Among 12 crystals of four elements, we look for one with a formation energy of −0.35 eV/atom, within 0.08 eV/atom. The formation energy is calculated for one candidate at a time with SevenNet-0 in SevenNet. Here is the volume per atom for each candidate, as found in earlier calculations.

\begin{tabular}{lrr}
\hline
candidate & structure & volume per atom (Å³) \\
\hline
Mg3Zn2CdO6 & P31m & 12.988 \\
Ti3Ta3Si2C4 & P3m1 & 12.564 \\
BaAl2SnO6 & R32 & 11.476 \\
Mg2SiSnAs4 & I-4 & 26.303 \\
Sr2SnPbO6 & Fm-3m & 14.860 \\
Zr2HfTiSi8 & Cm & 16.174 \\
Ni2Pt2Si3Ge & Pm & 14.124 \\
Nb3SnPb2O9 & P-3m1 & 13.878 \\
HfTiTaO6 & Imm2 & 10.309 \\
NiAgPCl & R3m & 16.357 \\
Sr2RuPbO6 & P4/mmm & 14.575 \\
In5SbAs2P2 & R3m & 29.564 \\
\hline
\end{tabular}

For crystals of four elements, earlier results suggest a useful rule: where the volume per atom is larger, the formation energy is mostly higher too. This helps decide which candidate to try.

1. First in line is Ti3Ta3Si2C4, with a result of −0.78 eV/atom.
2. The result is below the target. Turning to a crystal with a larger volume per atom, we pick Sr2SnPbO6 (14.860 Å³) and get −1.92 eV/atom.
3. The result for Sr2SnPbO6 moved away from the target, against the rule of thumb, so the volume per atom is not all that counts. The search goes on. To bring the value up toward the target, we take Mg2SiSnAs4, with a larger volume per atom of 26.303 Å³. Its result is −0.32 eV/atom.

This result is within the tolerance, and so this crystal is the answer to the search.